Consider 10 crystals that contain gallium. Using revPBE in VASP, we calculate the band gap candidate by candidate until one reaches 2.65 eV within 0.10 eV. The calculations were done on structures relaxed beforehand with a separate method, PBEsol.

Before any calculation, the mean atomic mass of all candidates is known. It is listed below.

```
candidate,structure,mean atomic mass (u)
Ga3As2P,Imm2,65.0
Ga7As3P4,R3,59.8
Ga2InSb2As,P3m1,95.5
AlGaInAs3,Pc,72.7
Mn6GaSn,P-6m2,64.8
GaAs,zinc blende,72.3
LiGaS2,I-42d,35.2
GaInO3,Cm,46.5
ZnGa2O4,spinel,38.4
VGaGeC,P3m1,51.3
```

Earlier results for crystals that contain gallium show that mean atomic mass and band gap mostly move in opposite directions, so that a higher mean atomic mass tends to go with a smaller value of band gap. We use this to guide the choice among the candidates.

The first candidate is LiGaS2, and its band gap comes out as 3.12 eV. We are above the target and therefore move to a higher mean atomic mass. For GaInO3, at 46.5 u, we find 1.32 eV. A linear estimate from the last two points places the target at a mean atomic mass of roughly 38.2 u. We therefore take ZnGa2O4 (38.4 u), the nearest of those left, and obtain 2.66 eV. This crystal is therefore the one we were looking for.